At which biaxial strain in the (10-10) plane does the strain normal to the plane of SiC (P3m1) reach 0.478 %, within 0.080 %? To answer this I ran calculations with PBEsol in Quantum ESPRESSO. The calculations can only be carried out at -2.4, -1.2, +1.2 and +2.4 %, so the answer is limited to these settings.

The starting point was +2.4 %, where the result was -0.779 %. With the result too low, I relied on the fact that a crystal that is stretched in a plane usually gets thinner across it. That points towards +1.2 %, which gave -0.404 %.

A linear estimate based on the last two runs gives about -1.6 %, so I took the nearest available setting, -1.2 %. It gave 0.435 %. With this result the target is met within the tolerance, after three runs.